**Target transverse strain of ScTaPb2O6 (Pmm2): search over strain along [001] under uniaxial stress**

Calculations with MACE-MPA-0 in MACE 0.3.16 were used to determine the strain along [001] under uniaxial stress at which the transverse strain of ScTaPb2O6 (Pmm2) reaches -0.433 %, within 0.040 %. No settings other than -2, -1, +1 and +2 % were considered in the calculations.

The search is started at +1 %, where -0.218 % is obtained.

The next run used +2 %, which gave -0.435 %. This setting was chosen on the side indicated by physics, since a crystal that is stretched in one direction usually shrinks across it and the preceding value was too high.

This value lies within the tolerance, so the search was concluded after two runs.